## Screening of crystals that contain zinc for a target value of effective electron mass

The aim is to identify which of 13 crystals that contain zinc has an effective electron mass of 0.13 mₑ, within 0.01 mₑ. The effective electron mass is calculated for one candidate at a time with PBE+D3 in CP2K 2026.2. All structures were relaxed beforehand with PBE, and these geometries were kept for the present calculations. The band gap of each candidate is known from earlier calculations and is listed below.

```
candidate    structure  band gap (eV)
Li2ZnCdP2          R3m            0.8
ZnHgPbTe3         P3m1            0.5
ZnAgP2HO7          P-1            2.6
Zn3CdSe4          Pmm2            0.8
MgZnAl4O8        F-43m            4.3
Cs2CaZnBr6       Fm-3m            2.4
Zn2Cd2Te3Se       Fmm2            0.6
Mg2ZnCdO4       I4/mmm            0.5
Mg2ZnCdO4         Imm2            0.6
Zn2Cd2TeSe3       Fmm2            0.6
ZnHgSnTe3         P3m1            0.4
Zn5SeS4            R3m            1.5
BaZnNF          P4/nmm            1.5
```

In earlier results for crystals that contain zinc, the band gap and the effective electron mass mostly rise together: a larger band gap goes with a larger effective electron mass. This trend is used in selecting the next candidate.

A first calculation for MgZnAl4O8 gave an effective electron mass of 0.35 mₑ. To bring the value down, the search moved to a smaller band gap: ZnAgP2HO7, with 2.6 eV, gave 0.47 mₑ. Contrary to expectation, ZnAgP2HO7 gave a result further from the target, so the band gap cannot serve as the sole guide. Further candidates are considered. Since the value was above the target, ZnHgSnTe3 was tried next, with a smaller band gap of 0.4 eV. The result was 0.12 mₑ. The result lies within the tolerance, and the crystal is taken as the one that was looked for.